## A crystal with the wanted mean nearest-neighbour distance, picked from crystals of space group Pm-3m that contain sulfur

Task: among 9 crystals of space group Pm-3m that contain sulfur, find one with a mean nearest-neighbour distance of 2.56 Å to within 0.02 Å. Candidates are calculated one after another with PBE in VASP. The mean atomic mass of each candidate is already known:

| candidate | mean atomic mass (u) |
|---|---|
| Na8S3O | 24.67 |
| Ba4SeS3 | 90.56 |
| Ca3SnS | 54.20 |
| Ge4SeS3 | 58.21 |
| Hg3SI | 152.15 |
| Li8SO3 | 11.30 |
| MgZn3S4 | 43.59 |
| Pb4Se3S | 137.22 |
| Sn4Se3S | 92.98 |

The choice is guided by earlier results for crystals of space group Pm-3m that contain sulfur, where a higher mean atomic mass mostly came with a larger mean nearest-neighbour distance.

First candidate: Ca3SnS, with a mean nearest-neighbour distance of 2.88 Å.

Since the value exceeds the target, the next candidate is Li8SO3, whose mean atomic mass is lower at 11.30 u. Its result is 2.11 Å.

The linear estimate points to a mean atomic mass of about 36.37 u. Closest among the rest is MgZn3S4, with 43.59 u. Result: 2.57 Å.

That matches 2.56 Å within the tolerance, so this is our crystal.